### Strain along [100] under uniaxial stress as a control parameter for the volume per atom of YbH2 (Pnma)

For YbH2 (Pnma), the strain along [100] under uniaxial stress required to bring the volume per atom to 11.33 Å³, within 0.01 Å³, was established by a series of MACE-MPA-0 calculations with MACE. No runs are possible at settings other than -2, -1, 0, +1 and +2 %.

The first calculation, performed at -1 %, yielded 11.21 Å³.
The value obtained so far was too low. Since stretching a crystal usually gives it more volume, the search moved to 0 %, which gave 11.27 Å³.
From a straight line through the two most recent points, the target is expected at about +1.0 %. The run at +1 %, the nearest available setting, yielded 11.33 Å³.
This is within the tolerance, and the search was therefore ended.